We have 11 crystals of four elements. We want one with a density of 4.03 g/cm³, give or take 0.20 g/cm³. Each candidate is calculated separately with PBEsol in VASP.

Each candidate comes with a known mean atomic mass. The table shows these values.

| candidate | structure | mean atomic mass (u) |
|---|---|---|
| Hf2TiNbO8 | P1 | 52.15 |
| HfTi2WO8 | P2 | 48.84 |
| BaTi2PbO6 | I4mm | 53.63 |
| Li2WGeS6 | R3 | 46.27 |
| Nb2MoCN2 | P-6m2 | 53.63 |
| LiAlPF | P6_3mc | 20.97 |
| HfTiBC | Pmc2_1 | 62.29 |
| Ti4Nb4Si5Ge3 | Pm | 57.59 |
| La2TaAsO8 | Cm | 55.14 |
| BaCaCu4O4 | I-4m2 | 49.56 |
| HfTiSi2Ge2 | C2 | 71.30 |

We can lean on earlier results for crystals of four elements. In those, the density is mostly higher where the mean atomic mass is higher. So we pick candidates with that in mind.

We calculate Ti4Nb4Si5Ge3 first and get 6.23 g/cm³. Above target. We go to Li2WGeS6, with its lower mean atomic mass of 46.27 u, and get 4.09 g/cm³. That result falls inside the tolerance. The search ends here with this crystal, after two runs.